The task is to find the biaxial strain in the (001) plane at which Ge3Sn2Se4S (Cm) has a strain normal to the plane of −0.496 %, within 0.080 %, using PET-OMat-S in UPET. The choice is limited to -1, -0.5, +0.5 and +1 %, since runs are possible only there.

At −1 %, the first run gives 0.855 %.

The value so far is too high. Since a crystal that is stretched in a plane usually gets thinner across it, the next setting is +0.5 %, which gives −0.454 %.

That is close enough to −0.496 %. The search needed two runs in all.